# ScB2 (P6/mmm): adjusting pressure to obtain a required longitudinal speed of sound

The longitudinal speed of sound of ScB2 (P6/mmm) is to be brought to 10.771 km/s, within 0.060 km/s, by adjusting the pressure. All runs use PET-OMAD-S in UPET 0.3.1. Results can be obtained at 0, 5, 10, 15 and 20 GPa. Intermediate or additional settings are not available.

The search begins at 10 GPa, which gives 11.057 km/s. Being too high, the result calls for a second run to establish the direction. At 5 GPa, the value is 10.748 km/s. The value is sufficiently close to the target of 10.771 km/s, and the search is complete after two runs.